Our search covers 14 crystals of space group R3m that contain arsenic. The target is a minimum optical phonon frequency of 23.60 cm⁻¹ with a tolerance of 2.00 cm⁻¹. Each step is one calculation with PET-OMAD-S in UPET 0.3.1.

The mean atomic mass of every candidate is known beforehand and is shown below.

| candidate | mean atomic mass (u) |
|---|---|
| Al4GaAs2P3 | 42.04 |
| Al4In3Sb4As3 | 83.16 |
| Al4AsP3 | 34.47 |
| Al4Sb3As | 68.52 |
| YAlAsP | 55.45 |
| In3BAs2P2 | 70.88 |
| CdRuAsP | 79.84 |
| Ga5AsP2N2 | 51.35 |
| GaInBiAs | 117.11 |
| KLaAsCl | 72.09 |
| In5SbAsP3 | 86.37 |
| In4BSb4As | 103.21 |
| MgGeAsP | 50.71 |
| Ga5Sb4As | 91.06 |

We can make use of earlier results for crystals of space group R3m that contain arsenic. In those, the mean atomic mass and the minimum optical phonon frequency mostly move in opposite directions, so a higher mean atomic mass points to a lower minimum optical phonon frequency. The search opens with YAlAsP, whose minimum optical phonon frequency turns out to be 46.29 cm⁻¹. Too high. To bring the value down, we move to a higher mean atomic mass. The next candidate is In5SbAsP3 with 86.37 u, and it gives 30.10 cm⁻¹. Following the straight line through the last two results leads to a mean atomic mass near 98.78 u. The best match left is In4BSb4As, at 103.21 u. Its value is 24.97 cm⁻¹. This crystal meets the target of 23.60 cm⁻¹. The search took three runs.